Matching a wanted minimum direct gap among crystals that contain tungsten

Among 13 crystals that contain tungsten, I looked for a minimum direct gap of 1.547 eV to within 0.090 eV, calculating one candidate at a time with PBE in CP2K. The atomic positions and cells had been relaxed with rev-vdW-DF2 before I ran these calculations. I started from the known mean atomic mass of each candidate:

```
candidate           mean atomic mass (u)
WTeSe (P6_3mc)                     130.1
WTe2 (P6_3/mmc)                    146.3
W4Te5Se3 (P3m1)                    134.2
WSe2 (P6_3/mmc)                    113.9
W2SeS3 (P3m1)                       90.5
WO2 (P6_3/mmc)                      71.9
WS2 (P6_3/mmc)                      82.7
WSiGe2O8 (P3)                       40.4
W2Mo2Te5Se3 (P3m1)                 119.5
WO2F2 (Pmc2_1)                      50.8
HgWSO6 (P-42_1m)                    56.9
WSiGeO6 (P2)                        42.3
WMoTe2Se2 (P-6m2)                  115.5
```

To pick the next candidate, I leaned on a pattern seen in earlier results for crystals that contain tungsten: where the mean atomic mass is higher, the minimum direct gap is mostly smaller. The search opens with WMoTe2Se2, whose minimum direct gap turns out to be 0.430 eV. That is too low, so next comes a crystal with a lower mean atomic mass: WO2, with 71.9 u. It gives 1.575 eV. That value is what I was looking for, so the search ends with this crystal.